### Solution sheet: biaxial strain in the (001) plane and the band gap of TaN (I4_1md)

At which biaxial strain in the (001) plane does the band gap of TaN (I4_1md) reach 0.746 eV, within 0.010 eV? Calculations with r2SCAN in VASP 6.6.1 answer this. We can run the calculation at -2, -1, 0, +1 and +2 % only.

Start at −1 %. The result is 0.689 eV. The result is too low. To find which way to go, the next run is at +1 %. It gives 0.794 eV. The last two runs give a straight line. It reaches the target at about +0.1 %. We run at 0 %, the nearest setting, and get 0.743 eV. This is within the tolerance. The search ends.